Target: a volume per atom of 27.3 Å³, within 0.6 Å³, among 13 crystals of three elements. Calculations are PBE in VASP, one candidate per run.

For each candidate I already have the mean atomic mass:

```json
[
  {"candidate": "Ta5AlN6 (P4/mmm)", "mean atomic mass (u)": 84.65},
  {"candidate": "ZnCdSe2 (I-42d)", "mean atomic mass (u)": 83.93},
  {"candidate": "Be3CdF2 (P6/mmm)", "mean atomic mass (u)": 29.57},
  {"candidate": "Sn4Se3S (P1)", "mean atomic mass (u)": 92.98},
  {"candidate": "KNb3O (Pm-3m)", "mean atomic mass (u)": 66.76},
  {"candidate": "ScB2P3 (Cmc2_1)", "mean atomic mass (u)": 26.58},
  {"candidate": "GaBiO2 (Cmmm)", "mean atomic mass (u)": 77.68},
  {"candidate": "RbCdF3 (cubic perovskite)", "mean atomic mass (u)": 50.97},
  {"candidate": "AlHCl4 (P-6m2)", "mean atomic mass (u)": 28.30},
  {"candidate": "PrYSe3 (R3m)", "mean atomic mass (u)": 93.35},
  {"candidate": "MgSi3N2 (P6mm)", "mean atomic mass (u)": 22.76},
  {"candidate": "In4PtSe (F-43m)", "mean atomic mass (u)": 122.22},
  {"candidate": "NbPdSe4 (P6/mmm)", "mean atomic mass (u)": 85.87}
]
```

Among crystals of three elements, a higher mean atomic mass has mostly gone with a larger volume per atom in earlier results, so I let that guide the choice.

Candidate 1 is NbPdSe4. Result: 19.0 Å³. That falls short, so I went to a higher mean atomic mass with PrYSe3 (93.35 u): 35.4 Å³. The linear estimate from the last two results is a mean atomic mass of about 89.66 u. The closest remaining candidate is Sn4Se3S, at 92.98 u, which gives 27.6 Å³. This is within tolerance, so the search ends here after three runs.